# The c-axis lattice thermal conductivity at 300 K across crystals that contain zinc and the crystal closest to a target

We are looking among 10 crystals that contain zinc for one with a c-axis lattice thermal conductivity at 300 K of 6.6 W/(m K), give or take 0.5 W/(m K). Each candidate is calculated separately with PBEsol in the unnamed plane-wave code.

The table shows the transverse speed of sound of every candidate, taken from earlier calculations.

| candidate | transverse speed of sound (km/s) |
|---|---|
| Zn2SiGeSb4 (I-4) | 2.4 |
| Zn3CdTe2Se2 (P3m1) | 1.9 |
| Mg2Zn2TeS3 (P3m1) | 2.3 |
| Zn3BeSeS3 (R3m) | 3.0 |
| Zn2AlCuS4 (I-42m) | 3.0 |
| MgZn5Se2S4 (P3m1) | 2.6 |
| Zn5Cd2S7 (R3m) | 2.5 |
| Zn3CdSeS3 (R3m) | 2.4 |
| ZnCd3Te2Se2 (P3m1) | 1.7 |
| Zn3Te2S (P3m1) | 2.2 |

The choice follows a trend seen for crystals that contain zinc. Earlier results show that a higher transverse speed of sound mostly comes with a higher c-axis lattice thermal conductivity at 300 K.

Starting with Mg2Zn2TeS3, we get 3.0 W/(m K). Too low. We move to a higher transverse speed of sound and take Zn5Cd2S7, with 2.5 km/s, which gives 6.8 W/(m K). The search stops with this crystal, since it is the one we were looking for.